# Search for a target mean nearest-neighbour distance among crystals of space group Pm-3m

The aim is to find which of 17 crystals of space group Pm-3m has a mean nearest-neighbour distance of 2.9725 Å, within 0.0400 Å. The mean nearest-neighbour distance is calculated for one candidate at a time with rev-vdW-DF2 in CP2K. The table lists the mean atomic mass of the candidates, which is already available.

| candidate | mean atomic mass (u) |
|---|---|
| CaPb3S4 | 98.74 |
| Se | 78.97 |
| Sc4Se3S | 56.10 |
| Na3LiCl4 | 27.21 |
| Sc3InC | 52.34 |
| La4Se3S | 103.08 |
| RbLi3I4 | 76.74 |
| Sc3TlC | 70.25 |
| Pb4TeS3 | 131.57 |
| InNi3N | 60.98 |
| NaLi3Cl4 | 23.20 |
| La3InN | 109.11 |
| Na4HF3 | 18.75 |
| Zr4C3N | 51.87 |
| La3PbTe4 | 141.79 |
| Sc3GaC | 43.32 |
| Hf4C3N | 95.50 |

For crystals of space group Pm-3m, earlier results indicate that the mean nearest-neighbour distance is mostly larger when the mean atomic mass is higher. This rule guided the next choice.

Starting with Zr4C3N, the calculated mean nearest-neighbour distance is 2.3424 Å.

The result is too low, so a crystal with a higher mean atomic mass is chosen next: La4Se3S, with 103.08 u. It gives 3.0248 Å.

From the last two results, a linear estimate gives roughly 99.16 u for the mean atomic mass. The candidate left that comes nearest is CaPb3S4 (98.74 u). It gives 2.9830 Å.

The result for CaPb3S4, 2.9830 Å, meets the target of 2.9725 Å. In total three runs were needed.